## Finding the biaxial strain in the (001) plane that gives CsF (rock salt) a chosen birefringence

Calculations with PBEsol in VASP 6.6.1 seek the biaxial strain in the (001) plane at which the birefringence of CsF (rock salt) equals 0.014, within 0.001. Runs can be made at 0, +1.5, +3 and +4.5 % only.

The first run, at +4.5 %, gives 0.020. A result that is too high at an extreme setting leaves settings on one side only. The search therefore continued with +1.5 %. This run gave 0.007. A linear estimate from the last two runs puts the target near +3.1 %. The closest setting is +3 %, which gives 0.014. This is close enough to the target. The search took three runs in all.